The target was an electron affinity of 2.965 eV, within 0.100 eV. The candidates were 11 films with (010) faces. I calculated one at a time, with PBE in GPAW. The structures were relaxed with PBEsol before these calculations. Here is the band gap of each candidate from earlier calculations.

```
candidate          crystal structure    film  band gap (eV)
Na2Zn2S3(010)                 P2_1/c   7.1 Å           2.44
BaSnS2(010)                   P2_1/c   6.0 Å           1.99
PbF2(010)                       Pnma   3.9 Å           4.56
Al2GaInP4(010)                    Cm   3.9 Å           2.04
ZrTiO4(010)                       Pc   9.9 Å           3.49
Al2Ga4Sb3As3(010)                 Cm  12.5 Å           0.66
Al2GaP3(010)                    Imm2   5.8 Å           0.54
ZrTiS4(010)                   P2_1/m   3.7 Å           1.40
Bi3SbTe3S3(010)                   Cm   6.3 Å           0.87
GaCuSeS(010)                      Cc   3.8 Å           2.09
MgSnO2(010)                   P2_1/m   5.3 Å           1.52
```

I chose by band gap. In earlier results for films with (010) faces, crystals with a larger band gap mostly have a smaller electron affinity.

1. Al2Ga4Sb3As3(010) came first, with a result of 3.926 eV.
2. The result was above the target. So I went to a larger band gap and chose MgSnO2(010) (1.52 eV). That gave 2.926 eV.

This one fits, so I stopped here.